Among 10 crystals that contain tungsten, I looked for one with a maximum zone-centre phonon frequency without LO shift of 295 cm⁻¹ within 8 cm⁻¹, calculating the maximum zone-centre phonon frequency without LO shift with LDA in GPAW 26.7.0 for one candidate at a time.

Earlier calculations provide the bulk modulus for each of the candidates. These values are collected in the table below.

```
candidate  structure  bulk modulus (GPa)
PtW             Pmma                 341
WSe2        P6_3/mmc                  55
TaNbRuW        F-43m                 275
NbW3          P4/mmm                 299
Nb2WMo          P2/m                 252
WAs           I4_1md                 224
WO3        ReO3 type                 261
WS3        ReO3 type                 110
TaW2Mo         F-43m                 297
WMo        CsCl type                 315
```

I chose candidates using a trend seen in earlier results for crystals that contain tungsten: those with a higher bulk modulus mostly have a lower maximum zone-centre phonon frequency without LO shift.

My first calculation was for TaW2Mo, giving 232 cm⁻¹. The result lies below the target, which calls for a lower bulk modulus. I took WAs, at 224 GPa, and its calculation gave 284 cm⁻¹. This is too low, so I turned to a crystal with a lower bulk modulus: WS3, whose bulk modulus is 110 GPa. It gave 389 cm⁻¹. The search did not yield a crystal with the target value of 295 cm⁻¹. From the trend in my results and the rule I followed, the bulk modulus of such a crystal should lie between 110 GPa and 224 GPa, but no candidate that I have not yet computed falls there. The closest was WAs, with 284 cm⁻¹.